**Finding the strain along [001] under uniaxial stress that gives Tl2BiSb (P4/mmm) the wanted mean nearest-neighbour distance**

This search concerns Tl2BiSb (P4/mmm). We want the strain along [001] under uniaxial stress at which its mean nearest-neighbour distance is 3.3483 Å, within 0.0020 Å. All runs use LDA in CP2K 2026.2. You can run the calculation at -2, -1, 0, +1 and +2 %, but at no other setting.

Run 1 is at 0 %. We get 3.3250 Å.

The value is too low. We do not yet know the direction. A second run at +2 % gives 3.3021 Å.

A straight line through the last two points crosses the target near -2.0 %. The closest setting we can run is -2 %. It gives 3.3474 Å.

This is within the tolerance, so the search ends.